# A target elastic constant C44 among crystals of space group P-6m2

The question is which of 12 crystals of space group P-6m2 reaches an elastic constant C44 of 99.8 GPa, to within 5.0 GPa. Each candidate is calculated in turn using MACE-MPA-0 in MACE. The table below lists the volume per atom of every candidate, taken from earlier calculations.

```
candidate   volume per atom (Å³)
Ni2SeS                      14.5
Nb4VC2N3                    10.8
GaInBi2Se6                  29.3
Hf6AlSiC4                   14.9
Ni3SnBi                     16.8
NbMo3N4                     10.2
TaVBe2Ga2                   12.7
Sc2CdPbO6                   14.1
NbCo6Mo                     11.9
TiNb4C2N3                   11.1
Ni3Cu3Sn2                   13.6
NdCoAuSi3                   16.7
```

The next candidate was chosen using a trend from earlier results for crystals of space group P-6m2: a larger volume per atom mostly goes with a lower elastic constant C44. The first calculation, for NbMo3N4, gives 177.4 GPa. The result is above the target, so we choose a crystal with a larger volume per atom, namely Ni3SnBi (16.8 Å³). It gives 37.9 GPa. A straight line through the last two results puts the target at a volume per atom of about 13.9 Å³. Of the remaining candidates, Sc2CdPbO6 comes nearest (14.1 Å³), and it gives 34.3 GPa. Sc2CdPbO6 moves the result away from the target instead of closer, so other factors besides the volume per atom matter. The search goes on. Since the value is too low, the next candidate is Nb4VC2N3, with a smaller volume per atom of 10.8 Å³. Its result is 102.5 GPa. This crystal is therefore the one the search was looking for.